### NbGe2 (I4/mmm): setting the strain normal to the plane by biaxial strain in the (001) plane

We want to know at what biaxial strain in the (001) plane the strain normal to the plane of NbGe2 (I4/mmm) comes to −0.662 %, give or take 0.070 %. To find out, we run r2SCAN in the unnamed code. Runs can only be done at the following settings: -1.5, -0.75, +0.75 and +1.5 %.

The first run, at −0.75 %, gives 0.327 %. We know that a crystal that is stretched in a plane usually gets thinner across it. With the current value too high, that points towards +0.75 %, and the run there gives −0.321 %. A linear estimate from the last two runs points to about +1.54 %. We take +1.5 %, the closest available setting, and get −0.636 %. This is within the tolerance of the target, so the search stops here.

To keep track of what was done, the runs are summarised here in the order they were made.

```
strain (%)  normal strain (%)
−0.75                   0.327
0.75                   −0.321
1.5                    −0.636
```